Screening crystals that contain barium for a given density of states near the Fermi level

Among 8 crystals that contain barium, one with a density of states near the Fermi level of 0.788 states/eV per atom, within 0.020 states/eV per atom, is sought. Calculations use vdW-DF-cx in SIESTA 5.4.2, for one candidate at a time. A separate relaxation with PBE gave the crystal structures used here. For all candidates, the mean atomic mass is known in advance. It is given below.

| candidate | structure | mean atomic mass (u) |
|---|---|---|
| BaVS3 | P6_3/mmc | 57 |
| BaMnSb2 | I4/mmm | 109 |
| Ba3Al2Si2 | Immm | 75 |
| BaMnGe | P4/nmm | 88 |
| Ba2VRuO6 | P4/mmm | 52 |
| BaHfTi2O6 | R32 | 51 |
| Ba2TaFeO6 | P4/mmm | 61 |
| BaFeSbF | P4/nmm | 83 |

In earlier results for crystals that contain barium, the mean atomic mass and the density of states near the Fermi level mostly rise together. A higher mean atomic mass thus points to a higher density of states near the Fermi level. This guides the choice.

For Ba2TaFeO6, the first candidate, the density of states near the Fermi level is 0.234 states/eV per atom.

Too low. The next candidate should have a higher mean atomic mass. BaMnSb2, at 109 u, gives 0.778 states/eV per atom.

This is the crystal that was looked for. The search took two runs.